**Finding the pressure at which InB7N8 (Amm2) reaches a set lattice parameter c**

Goal: the pressure at which the lattice parameter c of InB7N8 (Amm2) reaches 9.3580 Å, within 0.0020 Å. Calculations use rev-vdW-DF2 in VASP 6.6.1. The available settings are 0, 1, 2 and 4 GPa. No others can be run.

First setting 0 GPa. The value comes out as 9.3670 Å.

The result is too high. From physics, pressure usually shortens the lattice parameters. That points to 1 GPa as the next setting. 1 GPa gives 9.3580 Å.

This lies within the tolerance. The search ends.